# Locating the share of Ge replaced by As at which Ge7Sn (Amm2) attains a prescribed lattice parameter c

The question here is at which share of Ge replaced by As the lattice parameter c of Ge7Sn (Amm2) reaches 11.814 Å, within 0.007 Å, and calculations with PBE in the unnamed code are used to answer it. At our disposal are runs at the settings 0, 3.57, 7.14 and 14.29 % and at no others, and it is within this set that the answer has to be found.

A first calculation at 7.14 % yields 11.858 Å. This is too high, and since a single run does not show which way to go, a second run is made at 0 %. It gives 11.783 Å. A linear estimate from the last two results places the target at about 3.0 %, so the next run is made at 3.57 %, the closest setting available, and gives 11.813 Å. The result falls within the tolerance of the target, and the search is complete after three runs.

For reference, the table below lists every run discussed so far, arranged in the sequence in which each was made.

```
share replaced (%)   c (Å)
7.14                11.858
0                   11.783
3.57                11.813
```